Finding the pressure that gives AgInTe2 (I-42d) a chosen band gap

This example asks at which pressure the band gap of AgInTe2 (I-42d) equals 1.034 eV, to within 0.005 eV. We answer it by calculations in the unnamed plane-wave code with HSE06. Calculations are available only at the following settings: 0, 0.5, 1, 1.5 and 2 GPa.

The search begins at 0 GPa, where the result is 0.983 eV. Since the first run already sat at one end of the range of settings and its value was too low, the remaining candidates all lie on one side of it. Of these, 0.5 GPa comes next, and it gives 1.010 eV. If we draw a straight line through the last two results, it meets the target near 0.94 GPa. We run at 1 GPa, the closest setting available, and obtain 1.036 eV. This is within the tolerance of the target, so the search ends here.